Which of 9 crystals with the Heusler structure that contain arsenic has a formation energy of -0.9826 eV/atom, within 0.0300 eV/atom? The formation energy is calculated for one candidate at a time with PBEsol in VASP 6.6.1. The candidates and their volumes per atom from earlier calculations are listed in the table.

```
candidate  volume per atom (Å³)
Mg2AuAs                    18.3
Ba2AuAs                    30.1
Sr2AuAs                    26.5
LiAg2As                    16.2
MnPd2As                    14.8
ZnCo2As                    11.6
CsNa2As                    28.1
Ca2AuAs                    22.8
NaLi2As                    16.2
```

Among crystals with the Heusler structure that contain arsenic, those with a larger volume per atom mostly have a lower formation energy. Earlier results show this. The search uses it.

The first candidate is NaLi2As. Its formation energy comes out at -0.5964 eV/atom. The result lies above the target. Next is Ca2AuAs, with a larger volume per atom of 22.8 Å³. It gives -0.9637 eV/atom. This crystal meets the target of -0.9826 eV/atom. The search stops here.